Adjusting the biaxial strain in the (0001) plane until Ge3N4 (P6_3/m) has the required density

The question is which biaxial strain in the (0001) plane gives Ge3N4 (P6_3/m) a density of 5.392 g/cm³, to within 0.010 g/cm³. I answered it with r2SCAN+D3(BJ) calculations in the unnamed plane-wave code. Runs are only available at -1, 0, +1 and +2 %.

I started at 0 % and got 5.308 g/cm³. The value is too low, and since stretching a crystal usually lowers its density, the next run uses -1 %. It gives 5.391 g/cm³. This is within the tolerance, and the search is done.